# Biaxial strain in its plane as a control on the effective hole mass of YInTe2Cl2 (single layer)

The task is to find the biaxial strain in its plane at which YInTe2Cl2 (single layer) has an effective hole mass of 0.739 mₑ, to within 0.005 mₑ. The calculations use PBE in Quantum ESPRESSO. Only the settings 0, +1.2, +2.4 and +4.8 % are available for runs.

We start at 0 % and obtain 0.727 mₑ.

The first result, taken at an end of the range, was too low. This leaves only one direction open. Running with +2.4 % gives 0.767 mₑ.

The linear estimate from the last two runs is about +0.7 %. We use the closest setting, +1.2 %, and get 0.739 mₑ.

The deviation from the target of 0.739 mₑ is within the tolerance, so no further runs are needed.